### Finding the share of Se replaced by S that gives Ga2TeSe (single layer) a target film height

For Ga2TeSe (single layer), we look for the share of Se replaced by S giving a film height of 5.175 Å, accepting results within 0.030 Å. The calculations use MACE-MPA-0 in MACE 0.3.16. The workflow supports runs at the following settings only: 0, 33.3, 66.7 and 100 %.

A first calculation at 0 % returns 5.232 Å. The first run used a setting at the end of the available range, and its result was too high. Only settings on one side therefore remain, and the next to try is 33.3 %, which gives 5.094 Å. Between 0 % and 33.3 %, which are neighbours among the available settings, the result passes through 5.175 Å without either run landing within the tolerance. The closest result is 5.232 Å, from 0 %. Interpolating linearly gives an estimate of about 14 %.